Setting the median optical transition energy of Ba3In2O6 (I4/mmm) by varying the biaxial strain in the (001) plane

The median optical transition energy of Ba3In2O6 (I4/mmm) depends on the biaxial strain in the (001) plane. Runs with PBEsol in VASP 6.6.1 are used to find where it comes to 7.58 eV, within 0.02 eV. Runs can only be done at -2.4, -1.6, -0.8 and 0 %. Nothing in between is available.

At -0.8 %, the first calculation yields 7.26 eV.

This is too low, and a single run does not show which way to go. A second run at -2.4 % gives 7.57 eV.

The search ends at -2.4 %, where the value of 7.57 eV meets the target of 7.58 eV.